Which of 15 crystals of two elements has a density of 5.2 g/cm³, within 0.3 g/cm³? The density is calculated with PBE in VASP for one candidate at a time. Listed below is the mean atomic mass of every candidate, which is known in advance.

```json
[
  {"candidate": "CdS", "structure": "P4/nmm", "mean atomic mass (u)": 72.2},
  {"candidate": "NaSr2", "structure": "P6/mmm", "mean atomic mass (u)": 66.1},
  {"candidate": "BiO5", "structure": "I222", "mean atomic mass (u)": 48.2},
  {"candidate": "RbZr2", "structure": "P-62m", "mean atomic mass (u)": 89.3},
  {"candidate": "Li3Ga5", "structure": "P1", "mean atomic mass (u)": 46.2},
  {"candidate": "Hf2Si3", "structure": "P6/mmm", "mean atomic mass (u)": 88.2},
  {"candidate": "In2S", "structure": "antifluorite", "mean atomic mass (u)": 87.2},
  {"candidate": "TaSi2", "structure": "C2", "mean atomic mass (u)": 79.0},
  {"candidate": "TeF", "structure": "zinc blende", "mean atomic mass (u)": 73.3},
  {"candidate": "InAg", "structure": "CsCl type", "mean atomic mass (u)": 111.3},
  {"candidate": "RbPd", "structure": "WC type", "mean atomic mass (u)": 95.9},
  {"candidate": "PbS", "structure": "I4/mmm", "mean atomic mass (u)": 119.6},
  {"candidate": "In3F2", "structure": "R-3c", "mean atomic mass (u)": 76.5},
  {"candidate": "LiSc4", "structure": "Pm-3m", "mean atomic mass (u)": 37.4},
  {"candidate": "Ni3F2", "structure": "P-3m1", "mean atomic mass (u)": 42.8}
]
```

For crystals of two elements, earlier results indicate that the density is mostly higher where the mean atomic mass is higher. The search uses this as a guide.

First comes In2S, with a density of 4.7 g/cm³.

The value falls short, so the choice falls on a higher mean atomic mass: RbPd (95.9 u) yields 5.8 g/cm³.

A straight line through the last two results puts the target at a mean atomic mass of about 91.2 u. Of those left, RbZr2 comes nearest (89.3 u), and it gives 5.2 g/cm³.

The crystal thus meets the target within the tolerance, and the search ended.